Calculations with MS2 in VASP are used, one candidate at a time, to find which of 15 crystals that contain tungsten reaches a formation energy of -0.428 eV/atom, allowing 0.040 eV/atom. The candidates are listed below together with their known mean atomic mass.

```
candidate          structure  mean atomic mass (u)
Al3WN4                 P-6m2                  40.1
WMo                   P4/nmm                 139.9
BaWO3       cubic perovskite                  73.8
Ti2W2Si3Ge              Pmm2                  77.5
NbW                     Cmmm                 138.4
WSi                CsCl type                 106.0
AlW2C               P6_3/mmc                 101.7
WMo3N4                 P-6m2                  66.0
MgWN2               P6_3/mmc                  59.0
WGe2                  I4/mmm                 109.7
Nb2W2Si3Ge              Pmm2                  88.8
Ta2WB6                  R-3m                  67.8
NbWSiGe                 Pmm2                  94.4
TaNbW2                P4/mmm                 160.4
TiRu2W                P4/mmm                 108.5
```

Within crystals that contain tungsten, previous results suggest that a higher mean atomic mass usually comes with a higher formation energy, so the mean atomic mass serves as a guide.

The crystal Al3WN4 comes first, and its formation energy turns out to be -0.796 eV/atom.

As the result is too low, the search moves to a higher mean atomic mass and takes MgWN2 (59.0 u), which comes out at -0.987 eV/atom.

For MgWN2 the result departed from the target against expectation, showing that the mean atomic mass is only part of the picture. The search carries on from here. As the result is too low, the search moves to a higher mean atomic mass and takes Nb2W2Si3Ge (88.8 u), which comes out at -0.085 eV/atom.

By a linear estimate from the last two results, the target corresponds to a mean atomic mass near 77.5 u. The closest remaining candidate is Ti2W2Si3Ge (77.5 u), which yields -0.200 eV/atom.

Following a straight line through the last two results, the target should lie at a mean atomic mass of about 55.1 u. The nearest candidate still available is WMo3N4, with 66.0 u, and it gives -0.412 eV/atom.

The target of -0.428 eV/atom is met by WMo3N4, at -0.412 eV/atom, after five runs in total.